At which share of P replaced by As does the maximum zone-centre vibration frequency of Al2In2SbP3 (Amm2) reach 349.28 cm⁻¹, within 4.00 cm⁻¹? We answer this with PET-OMAD-S calculations in UPET 0.3.1. The settings available for the runs are 0, 33.3, 66.7 and 100 %, and no others.

The search opens with a run at 100 %, which gives 336.50 cm⁻¹. The value from the first run, made at the extreme setting, is too low. With only one direction left, we take 33.3 % next. The result is 398.28 cm⁻¹. The results at 33.3 % and 100 % enclose the target. Next comes 66.7 %, between them, which gives 351.32 cm⁻¹. The value lies within the tolerance of the target, so no further runs are needed.